Calculations with r2SCAN, performed with VASP 6.6.1, are used to establish at which strain along [001] under uniaxial stress the uniaxial stress of Nb2V2CN3 (Imm2) comes to 13.8 GPa within 1.0 GPa. The settings open to calculation are restricted to -3, -1.5, +1.5 and +3 %.

The search is begun at +1.5 %, where 6.8 GPa is obtained. The value obtained so far is too low. Since more stretching needs more tensile stress, the next run is made at +3 %, which gives 13.4 GPa. The deviation from the target of 13.8 GPa is within the tolerance, so the search stops here, after two runs in all.